### Point defects in crystals that contain scandium: search for a set substitution energy

Calculations with PBE in the unnamed code were made for one candidate after another, to find among 13 point defects in crystals that contain scandium one with a substitution energy of 7.235 eV within 0.300 eV.

Earlier calculations had already given the change in volume per atom of every candidate. These values were as follows.

| candidate | crystal structure | defect | change in volume (%) |
|---|---|---|---|
| La3ScGe3 | P-6m2 | Ti-doped, cell of 28 atoms | −1.07 |
| YSc2InN4 | I-4m2 | Se-doped, cell of 32 atoms | 4.89 |
| Sc2GeTe4 | I-4m2 | In-doped, cell of 35 atoms | 1.27 |
| ScAlIn2N4 | P2/m | Cd-doped, −1% biaxial strain in the (001) plane, cell of 32 atoms | 0.10 |
| ScAl2InO6 | R3 | Y-doped, cell of 40 atoms | 0.62 |
| Sc3HfN4 | Pm-3m | O-doped, cell of 32 atoms | −0.07 |
| Sc3InN4 | Pmm2 | Mn-doped, +2% biaxial strain in the (001) plane, cell of 32 atoms | −0.66 |
| Sc3GaO6 | R-3 | Cd-doped, cell of 40 atoms | 2.08 |
| ScN | P6_3/mmc | Sb-doped, cell of 32 atoms | 7.11 |
| ScGa2N3 | P6_3mc | As-doped, cell of 48 atoms | 2.85 |
| Sc6In2CN | Fm-3m | Cd-doped, cell of 40 atoms | 0.03 |
| YSc5In2N8 | R3m | Si-doped, cell of 48 atoms | 4.40 |
| ScSe | I4/mmm | I-doped, −1.6% biaxial strain in the (001) plane, cell of 32 atoms | 0.97 |

Earlier results for point defects in crystals that contain scandium had shown that those with a larger change in volume per atom mostly had a higher substitution energy. This guided the choice of candidates.

1. Se-doped YSc2InN4 was calculated first and gave 2.578 eV.
2. A result that low called for a larger change in volume per atom. The next candidate, Sb-doped ScN, with a change in volume per atom of 7.11 %, gave 7.312 eV.

This crystal was the one sought, and no further candidates were examined.